You vary the biaxial strain in the (110) plane for TaNbRu2 (P4mm) until its mean nearest-neighbour distance comes to 2.6527 Å within 0.0020 Å. The calculations run in the unnamed code with r2SCAN. For this task, you pick your runs from 0, +1.5, +3 and +4.5 % and from nothing else.

The search begins at 0 %, which gives 2.6943 Å. The first value is too high, and the setting behind it already lies at the edge of the range. The remaining candidates all lie on one side, and +3 % comes next. It yields 2.6653 Å. From a linear estimate, the target lies at about +4.3 %. You run the nearest setting, +4.5 %, which gives 2.6525 Å. This lies within the tolerance, so the search stops.